I am looking for a crystal among 12 films that contain selenium whose electron affinity is 5.04 eV, within 0.04 eV. Each candidate is calculated in turn with HSE06 in VASP. All structures had first been relaxed using PBEsol.

For each candidate, the table below lists the band gap from earlier calculations.

| candidate | crystal structure | film | band gap (eV) |
|---|---|---|---|
| Pb4TeSe2S(110) | P4mm | 9.2 Å | 1.0 |
| ZnCd2SeS2(100) | Imm2 | 8.1 Å | 2.8 |
| GePbSeS(100) | Pmn2_1 | 8.0 Å | 1.4 |
| Cd3Te2Se(100) | I-4m2 | 9.0 Å | 2.1 |
| Mg2Zn2Se3O(11-20) | – | 8 Å, O at the surface | 2.7 |
| ZnHgSe2(100) | – | 11 Å, Se at the surface | 1.7 |
| MgHg2SeS2(11-20) | P3m1 | 8.4 Å | 2.1 |
| Sn3Se2S(10-10) | P-3m1 | 7.2 Å | 1.1 |
| Mg3Hg2SeS4(11-20) | R3m | 6.2 Å | 2.6 |
| MgHgTeSe(11-20) | R3m | 11.1 Å | 1.7 |
| Zn5TeSeS3(100) | Imm2 | 5.9 Å | 2.2 |
| ZrSe2(100) | P2_1/c | 19.2 Å | 0.9 |

The choice is guided by earlier results for films that contain selenium. In these, crystals with a larger band gap mostly have a smaller electron affinity.

1. Starting with Mg3Hg2SeS4(11-20), the electron affinity is 3.58 eV.
2. The result is below the target. I turn to a crystal with a smaller band gap, ZrSe2(100) (0.9 eV), which gives 5.06 eV.

So this is the crystal that fits the target of 5.04 eV. The search ends after two runs.